### Tuning the mean nearest-neighbour distance of Ga2InP3 (I-4m2) by strain along [100] under uniaxial stress

To find the strain along [100] under uniaxial stress at which Ga2InP3 (I-4m2) has a mean nearest-neighbour distance of 2.374 Å within 0.001 Å, runs at several settings are calculated with PBEsol in the unnamed plane-wave code. Calculations are available only at -3.6, -2.4, -1.2 and 0 %.

The calculation at 0 %, the first in the series, gives 2.395 Å.
The value found up to this point is too high. Stretching a crystal usually moves its atoms apart, so the search moves to −1.2 %, where the result is 2.388 Å.
By a linear estimate from the last two runs, the target lies at about −3.6 %. The closest setting that can be used is −3.6 %, and it gives 2.374 Å.
That is close enough to the target of 2.374 Å, and the search stops here.